TaNb2N3 (P-3m1): the pressure required for a given lattice parameter c

The pressure at which the lattice parameter c of TaNb2N3 (P-3m1) reaches 7.55 Å, within 0.01 Å, was determined by calculations with PBE in VASP. The settings at which runs are possible are limited to 0, 2.5, 5, 7.5 and 10 GPa.

The search was started at 0 GPa, where 7.63 Å was obtained. So far the value is too high. The next setting, 2.5 GPa, was picked on the side indicated by the fact that pressure usually shortens the lattice parameters, and it gave 7.61 Å. A linear estimate from the last two runs puts the target at about 10.0 GPa, so the nearest setting available, 10 GPa, was used next. It gave 7.55 Å. The target of 7.55 Å is met within the tolerance, so no further runs were needed.